I looked for the share of Al replaced by In at which the band gap of GaAlN2 (P3m1) hits 4.0 eV (tolerance 0.1 eV), using PBEsol0 in the unnamed code. Geometries come from an earlier relaxation with PBEsol. Runs are only available at 0, 33.3, 66.7 and 100 %.

First run at 100 %, result 2.0 eV. Since the starting run used an extreme setting and fell short, everything left lies on one side of it. 66.7 % is next and gives 3.1 eV.

Drawing a straight line through the last two results gives about 39 %. At 33.3 %, the closest setting, the result is 4.0 eV. That is close enough, so the search stops after three runs.